I search for the biaxial strain in the (001) plane that gives Na2MgZnAs2 (P-4m2) a band gap of 1.252 eV, within 0.005 eV. The runs use HSE06@PBE in GPAW 26.7.0. These values use structures that I first relax with PBEsol. Keep in mind that the setup allows -2, -1, 0, +1 and +2 % and nothing else.

At 0 %, the first run comes out at 1.314 eV. That is too high, and one run does not tell me which way to go, so I make a second run at -1 %. It gives 1.336 eV. Going by a straight line through the last two points, the target lies at about +2.8 %. So I take +2 %, the nearest setting, which gives 1.251 eV. It falls within the tolerance, which ends the search after three runs.